Among 10 crystals that contain cobalt, we looked for a crystal whose minimum direct gap came to 1.321 eV, to within 0.030 eV, running LDA in Quantum ESPRESSO for one candidate at a time.

Earlier calculations had already given us the mean nearest-neighbour distance of all the candidates. They are listed here.

```json
[
  {"candidate": "ZrCoBi", "structure": "half-Heusler", "mean nearest-neighbour distance (Å)": 2.64},
  {"candidate": "VCoSn", "structure": "half-Heusler", "mean nearest-neighbour distance (Å)": 2.46},
  {"candidate": "NbCoSn", "structure": "half-Heusler", "mean nearest-neighbour distance (Å)": 2.53},
  {"candidate": "NbCoSi", "structure": "half-Heusler", "mean nearest-neighbour distance (Å)": 2.40},
  {"candidate": "TiCoSb", "structure": "half-Heusler", "mean nearest-neighbour distance (Å)": 2.50},
  {"candidate": "MnCo2O4", "structure": "spinel", "mean nearest-neighbour distance (Å)": 1.90},
  {"candidate": "ScNbCo2Sb2", "structure": "R3m", "mean nearest-neighbour distance (Å)": 2.50},
  {"candidate": "ZrCoSb", "structure": "half-Heusler", "mean nearest-neighbour distance (Å)": 2.59},
  {"candidate": "TaCoSn", "structure": "half-Heusler", "mean nearest-neighbour distance (Å)": 2.53},
  {"candidate": "HfCoBi", "structure": "half-Heusler", "mean nearest-neighbour distance (Å)": 2.62}
]
```

Earlier results for crystals that contain cobalt showed that those with a larger mean nearest-neighbour distance mostly had a larger minimum direct gap. We used that to guide the choice.

We started with ZrCoSb, which gave 1.792 eV. It was too high, so we went for a crystal with a smaller mean nearest-neighbour distance. That was NbCoSi, at 2.40 Å, and it came out at 1.089 eV. Going by a straight line through the two latest results, we wanted a mean nearest-neighbour distance near 2.46 Å. That pointed to VCoSn, with 2.46 Å, which gave 1.141 eV. Since the result was below the target, we moved to a larger mean nearest-neighbour distance and took NbCoSn (2.53 Å), which gave 1.302 eV. So this crystal was the one, and the search ended.